Reaching a target volume per atom in BaHf2PbO6 (P4/mmm) by adjusting the biaxial strain in the (110) plane

Which biaxial strain in the (110) plane gives BaHf2PbO6 (P4/mmm) a volume per atom of 14.77 Å³, within 0.02 Å³? Calculations with MACE-MPA-0, carried out in MACE, settle this. Calculations are available only at 0, +0.75, +1.5 and +2.25 %.

At +2.25 %, the first calculation gives 15.04 Å³. Because stretching a crystal usually gives it more volume, the search can respond to a value that is too high in a definite way. It continues with +1.5 %. That run gives 14.90 Å³. Fitting a straight line through the last two runs suggests about +0.80 %. At +0.75 %, the nearest available setting, the value is 14.76 Å³. This result is within the tolerance. No further run is needed.